This section traces a search for the biaxial strain in the (10-10) plane at which the mean nearest-neighbour distance of Si2GeSn (P3m1) equals 2.4695 Å, within 0.0020 Å, based on GFN1-xTB calculations performed in tblite. No settings other than -1.2, 0, +1.2 and +2.4 % were considered in the runs.

The first run, at 0 %, gives 2.4572 Å. The current value is too low, and the physics offers a clear guide here: stretching a crystal usually moves its atoms apart. Following this, the search turns to +1.2 %, where the value is 2.4700 Å. That result is close enough to the target, so no further runs are needed. In total the search took two runs. Between the calculated points, exactly 2.4695 Å corresponds to roughly +1.15 %.